Among 10 films with (010) faces, we look for a band gap of 2.12 eV. Anything within 0.10 eV will do. The band gap comes from r2SCAN+rVV10 calculations in the unnamed plane-wave code, done for one candidate after another.

Before we start, here is the mean nearest-neighbour distance of each candidate, taken from earlier calculations.

| candidate | crystal structure | film | mean nearest-neighbour distance (Å) |
|---|---|---|---|
| Nb2O5(010) | Pmmn | 6.4 Å | 1.8649 |
| MgZnO2(010) | Pmc2_1 | 11.2 Å | 1.9242 |
| NbVO5(010) | Cm | 9.2 Å | 1.7358 |
| Al6CoAg(010) | – | 12 Å, Co at the surface | 2.5742 |
| ZrTi3O8(010) | Cmmm | 10.0 Å | 1.9089 |
| NiPtSiGe(010) | P2_1/m | 5.3 Å | 2.2998 |
| Si2N2O(010) | Cmc2_1 | 11.0 Å | 1.6455 |
| NbAlO4(010) | Pbcn | 11.3 Å | 1.8283 |
| NiIrSi2(010) | – | 12 Å, Ir at the surface | 2.3073 |
| Ni2SiGe(010) | Pmc2_1 | 5.6 Å | 2.2532 |

Here a rule from films with (010) faces helps. As the mean nearest-neighbour distance goes up, the band gap mostly goes down in these crystals. We choose accordingly.

First up: Al6CoAg(010). We get a band gap of 0.00 eV. With the result below the target, the search moved to Ni2SiGe(010), whose mean nearest-neighbour distance is smaller at 2.2532 Å, and obtained 0.00 eV. To bring the value up, the next candidate has a smaller mean nearest-neighbour distance: NbAlO4(010) (1.8283 Å). The result is 3.19 eV. Draw a straight line through the last two results. It puts the target at a mean nearest-neighbour distance of about 1.9708 Å. Of the candidates left, MgZnO2(010) comes nearest, at 1.9242 Å. It gives 2.15 eV. This crystal meets the target, 2.12 eV, and we stop after four runs.